We sought the pressure at which the static permittivity of KYMgN2 (P-4m2) reaches 11.6, within 0.2, using PBEsol calculations in VASP. Runs can be performed at 0, 1, 2, 3 and 4 GPa, and at no other setting.

The starting point was 2 GPa, which gave 10.8. Since one run alone gives no direction and the value was too low, a second run followed at 3 GPa. It yielded 10.2. A straight line through the last two runs reaches the target at about 0.7 GPa. The nearest available setting is 1 GPa, which gave 11.6. This meets the tolerance. In total, the search required three runs.